Calculations with PBEsol in the unnamed code are used to establish the strain along [0001] under uniaxial stress that gives TiNbAlC (P-6m2) a density of 5.36 g/cm³, to within 0.01 g/cm³. Runs are limited to the following settings: 0, +1, +2 and +3 %.

The first run, at +1 %, gives 5.33 g/cm³.

Because stretching a crystal usually lowers its density, a value that is too low indicates on which side the search should continue. Accordingly, 0 % is tried next, and 5.36 g/cm³ is obtained.

The tolerance is met, and no further runs are needed. In all, two runs were made.